Goal: one of 10 crystals that contain tungsten with a Young's modulus of 156 GPa, within 5 GPa. Candidates are calculated singly with SevenNet-l3i5 in SevenNet.

The formation energy of each candidate is known from earlier calculations and is listed below.

| candidate | formation energy (eV/atom) |
|---|---|
| Mn2Co4WMoP4 (Pm) | -0.615 |
| RuWSi3Ge (P4mm) | -0.266 |
| W3Si5Ge (Fmm2) | -0.285 |
| Cr3WMo2N6 (Cm) | -0.447 |
| W3MoSi7Ge (Cm) | -0.340 |
| Nb3Ga2W3 (R32) | -0.136 |
| Nb2W3 (R-3m) | -0.092 |
| HfWN2 (P-6m2) | -0.787 |
| Co3WSi4 (R3) | -0.465 |
| NbVW2 (Cm) | -0.052 |

In earlier results for crystals that contain tungsten, the Young's modulus mostly went down when the formation energy went up. This guides the search. I start with Mn2Co4WMoP4, which gives 170 GPa. Above the target. A crystal with a higher formation energy comes next, Co3WSi4 with -0.465 eV/atom, giving 174 GPa. The rule of thumb fails for Co3WSi4: its result is further from the target. So the formation energy does not settle it, and I keep searching. To bring the value down, Cr3WMo2N6 was calculated next, its formation energy being -0.447 eV/atom and thus higher. The result was 326 GPa. With Cr3WMo2N6 the result went the wrong way, which shows that the formation energy is not the only factor. I carry on. A crystal with a higher formation energy is required, as the last value is too high. Nb2W3, whose formation energy is -0.092 eV/atom, yields 158 GPa. That matches the target of 156 GPa within the tolerance, and I stop after four runs.